We want the strain along [111] under uniaxial stress that brings the phonon-limited hole mobility at 300 K along the stress of Mg2Si (antifluorite) to 86.2 cm²/(V s), with a tolerance of 6.0 cm²/(V s). To find it, we run calculations with PBEsol in Quantum ESPRESSO at several settings. For the mobility, the bands were fitted to HSE06 in VASP, and the electron–phonon couplings come from a GGA in Quantum ESPRESSO. For this exercise, a calculation can be done at -1.6, -0.8, 0, +0.8 and +1.6 %, but not in between or beyond these values.

As a starting point we take -1.6 %, which gives 481.2 cm²/(V s). We began at one end of the range and got a value above the target. The search can only continue in one direction now. Trying -0.8 % gives 346.4 cm²/(V s).

The last two runs define a straight line that meets the target at around +0.74 %. At +0.8 %, the closest setting, we get 84.2 cm²/(V s). That is close enough to the target of 86.2 cm²/(V s), and we can stop.